Calculations with PBE in VASP 6.6.1 are used to locate the strain along [001] under uniaxial stress at which the transverse strain of TiN (rock salt) equals -0.358 % to within 0.040 %. Runs are available only at -2, -1, +1 and +2 %.

At +1 %, the starting point, the result is -0.176 %.

The current value is too high, and a crystal that is stretched in one direction usually shrinks across it. This points to +2 % as the next setting. It gives -0.342 %. The value falls inside the tolerance, and the search ends here.